This section searches 13 crystals that contain hafnium for one whose shear modulus is 160 GPa, within 4 GPa. Each candidate is calculated separately with PET-OMAD-S in UPET.

The formation energy of each candidate, known from earlier calculations, is listed in the following table.

```
candidate          formation energy (eV/atom)
HfTi3B8 (P6/mmm)                       -1.090
HfTiSi4 (P2/c)                         -0.626
ZrHf2C2N (I4mm)                        -1.361
HfSi5N8 (F-43m)                        -1.107
HfNb4N5 (I4/m)                         -1.384
HfSi5Ge5C (Cm)                          0.056
Hf4ZnGa6Ag (C2/m)                      -0.390
HfNb3CN3 (Pm-3m)                       -1.247
Hf4CN3 (C2/c)                          -1.761
ZrHf3Ti2N6 (Pm)                        -1.931
Sc3HfN4 (Pm-3m)                        -2.130
ZrHfN2 (P4/mmm)                        -1.955
Hf2TiC2N (P-3m1)                       -1.344
```

The choice was guided by a trend found in earlier results for crystals that contain hafnium: where the formation energy is higher, the shear modulus is mostly lower. For the first candidate, Hf2TiC2N, the shear modulus comes out as 177 GPa. This result is too high, so a crystal with a higher formation energy is taken next: HfSi5N8, with -1.107 eV/atom. It gives 131 GPa. By a straight line through the last two points, the target corresponds to a formation energy of about -1.256 eV/atom. HfNb3CN3, with -1.247 eV/atom, is the closest of the remaining crystals and gives 157 GPa. This crystal is therefore the one sought.